Search among films that contain molybdenum for a given surface energy

This memo covers a search through 11 films that contain molybdenum for a surface energy of 1.599 J/m², with a tolerance of 0.040 J/m². I run PBE calculations in VASP on one candidate at a time.

Earlier calculations give the mean nearest-neighbour distance for each candidate, as follows.

| candidate | crystal structure | film | mean nearest-neighbour distance (Å) |
|---|---|---|---|
| GaMoSi(0001) | P3_212 | 8.8 Å | 2.5667 |
| Pt2Mo(001) | Immm | 16.7 Å | 2.7280 |
| Ta2Mo(001) | Fmmm | 6.8 Å | 2.7063 |
| Mo2N(11-20) | R-3m | 4.4 Å | 1.9871 |
| MoN(110) | I4/mmm | 8.0 Å | 2.0147 |
| CrMoO4(100) | Cmmm | 6.5 Å | 1.8711 |
| Al4RuMo(100) | Cmmm | 4.5 Å | 2.6089 |
| TiMo4(010) | Fmmm | 9.0 Å | 2.6850 |
| TiCoAuMo(110) | P4mm | 4.5 Å | 2.4777 |
| MoSi2(0001) | P6_222 | 11.0 Å | 2.5086 |
| NbMo(100) | Cmmm | 12.9 Å | 2.7194 |

My choice follows a trend from earlier results for films that contain molybdenum: a larger mean nearest-neighbour distance mostly means a higher surface energy.

Starting with GaMoSi(0001), I obtain a surface energy of 1.945 J/m². The value lies above the target, which points to a smaller mean nearest-neighbour distance. The next candidate is MoSi2(0001), with 2.5086 Å, and it yields 2.012 J/m². This is against the rule of thumb: MoSi2(0001) lies further from the target than before. Other factors besides mean nearest-neighbour distance play a part, so I keep searching. Since the result is above the target, I picked a crystal with a smaller mean nearest-neighbour distance: TiCoAuMo(110), at 2.4777 Å. It gives 1.710 J/m². Above the target, so next comes MoN(110), whose mean nearest-neighbour distance is smaller at 2.0147 Å. It gives 1.608 J/m². That is within tolerance of the target, so this is the crystal the search was for.